A survey of crystals of space group P3m1 for a chosen formation energy

The aim is to identify one of 12 crystals of space group P3m1 with a formation energy of -1.5237 eV/atom, accurate to 0.0600 eV/atom, and PBE calculations in VASP 6.6.1 are carried out candidate by candidate. The mean atomic mass of every candidate is already known and is listed in the following table.

| candidate | mean atomic mass (u) |
|---|---|
| InAuTe2 | 141.7 |
| Zn5SnS6 | 53.2 |
| MnCdS2 | 57.9 |
| MgZn4GeO6 | 37.9 |
| PdPtBiI | 159.3 |
| In2BSb2As | 93.1 |
| GaIn2SbN2 | 74.9 |
| CoPd3Te2Se2 | 98.9 |
| NbAlW3N5 | 74.1 |
| BaSrCaMgGe2O8 | 40.2 |
| MnCdSe2 | 81.3 |
| YGaN2 | 46.7 |

Among crystals of space group P3m1, earlier results indicate that a higher mean atomic mass mostly goes together with a higher formation energy, which served as a guide in selecting the next candidate.

Beginning with MnCdSe2, one obtains a formation energy of -0.5030 eV/atom. Because the last value is too high, MgZn4GeO6 is chosen next for its lower mean atomic mass of 37.9 u, yielding -1.5003 eV/atom. This value matches the target of -1.5237 eV/atom within the tolerance, so this crystal is the one sought.